Of 13 crystals that contain gold, the one whose mean nearest-neighbour distance equals 2.654 Å to within 0.010 Å is to be identified. Calculations are done singly, with PBEsol using VASP.

The mean atomic mass of each candidate, known beforehand, is given in the table below.

```
candidate              mean atomic mass (u)
TlAuS2 (P6_3/mmc)                     116.4
TaAu2 (I4/mmm)                        191.6
In5AgAu6 (P3m1)                       155.3
CuAuPt4Sn2 (Amm2)                     159.8
ScAuGe (half-Heusler)                 104.9
Zr3Au4Pb2 (P-62m)                     164.0
InNi2AuSb (P3m1)                      110.2
RbAu3PBr (P3m1)                       131.2
La2ZnAu4Ge (R-3m)                     150.5
AuBr (zinc blende)                    138.4
ScHf2AuO6 (Pmm2)                       69.5
Au3Se2 (P4mm)                         149.8
Au12Sn3Sb (Pmm2)                      177.6
```

The choice is guided by a trend seen in earlier results for crystals that contain gold: where the mean atomic mass is higher, the mean nearest-neighbour distance is mostly larger as well.

First, Au12Sn3Sb was calculated, giving 2.900 Å. The result exceeds the target. The next candidate is therefore AuBr, whose mean atomic mass is lower at 138.4 u. Its result was 2.640 Å. As the value is too low, the search moved to a higher mean atomic mass, choosing Au3Se2 (149.8 u). The calculation gave 2.649 Å. The result matches the target of 2.654 Å, so this is the crystal that was looked for. The search took three runs.